## The transverse speed of sound of crystals that contain lead and a search for a target value

This search covers 10 crystals that contain lead. The target transverse speed of sound is 2.018 km/s, with a tolerance of 0.080 km/s. One candidate at a time is calculated with PET-OMAD-S, using UPET 0.3.1. For each candidate, earlier calculations provide the volume per atom. The table collects these values.

| candidate | structure | volume per atom (Å³) |
|---|---|---|
| BaPb2 | CdI2 type | 36.5 |
| SrPb3Se4 | Pm-3m | 28.8 |
| SrPb3Te4 | Pm-3m | 34.2 |
| BaPbO3 | cubic perovskite | 15.9 |
| V10SiPbB4 | I422 | 11.7 |
| Sc3PbC | Pm-3m | 18.3 |
| MgSn2PbTe4 | Imma | 30.5 |
| Mg4SiPb | P4/mmm | 23.6 |
| SrPb3S4 | Pm-3m | 26.0 |
| Ge11Pb | P3m1 | 24.2 |

Earlier results for crystals that contain lead show a pattern. Those with a larger volume per atom mostly have a lower transverse speed of sound. This guides our choice among them. The first candidate is V10SiPbB4. Its transverse speed of sound comes out at 4.372 km/s. This result is too high. A crystal with a larger volume per atom is tried next. That is MgSn2PbTe4, with a volume per atom of 30.5 Å³. It gives 1.850 km/s. A linear estimate suggests a volume per atom of about 29.2 Å³. No remaining candidate is closer to this than SrPb3Se4, at 28.8 Å³. The calculation gives 1.760 km/s. The value for SrPb3Se4 went away from the target. This contradicts the rule of thumb. The volume per atom is only part of the picture. The search goes on from here. Since the result is too low, the next candidate has a smaller volume per atom. It is SrPb3S4, whose volume per atom is 26.0 Å³. The calculation gives 2.014 km/s. The value meets the target of 2.018 km/s. The search ends with this crystal.